Among 8 crystals with the half-Heusler structure, we look for one whose minimum optical phonon frequency comes to 201 cm⁻¹, allowing 3 cm⁻¹. The minimum optical phonon frequency is obtained with PW91 in GPAW, candidate by candidate. For every candidate the mean nearest-neighbour distance is already known from earlier calculations. The table below collects these values.

| candidate | mean nearest-neighbour distance (Å) |
|---|---|
| HfNiSn | 2.65 |
| LuPtSb | 2.83 |
| NiPdSi | 2.40 |
| TiNiSn | 2.57 |
| LiZnN | 2.13 |
| PdPtSi | 2.49 |
| ZrNiSn | 2.66 |
| YPtSb | 2.86 |

Within crystals with the half-Heusler structure, earlier results show the minimum optical phonon frequency mostly falling as the mean nearest-neighbour distance rises, so that a larger mean nearest-neighbour distance points to a lower minimum optical phonon frequency. This guides the selection.

A first calculation, for PdPtSi, yields a minimum optical phonon frequency of 167 cm⁻¹.

This is too low, so a crystal with a smaller mean nearest-neighbour distance comes next: NiPdSi, with 2.40 Å. It gives 202 cm⁻¹.

The crystal sought is therefore this one, found within the tolerance of the target after two runs.